The target is a lattice parameter c of 8.1466 Å for AlWMo (Imm2), within 0.0090 Å. To find the pressure that gives it, runs with PBE in CP2K were made. For this search, the permitted settings are 0, 4, 8 and 16 GPa and no others.

Starting at 16 GPa, the calculation yields 7.9796 Å.

It is known that pressure usually shortens the lattice parameters. As the current value is too low, the next setting is 8 GPa, and it gives 8.0602 Å.

Drawing a straight line through the last two results puts the target near -0.6 GPa, so the next run is at 0 GPa. It gives 8.1522 Å.

With this, the search is complete after three runs.

All runs described above are listed below in the order in which they were made.

```
pressure (GPa)   c (Å)
16              7.9796
8               8.0602
0               8.1522
```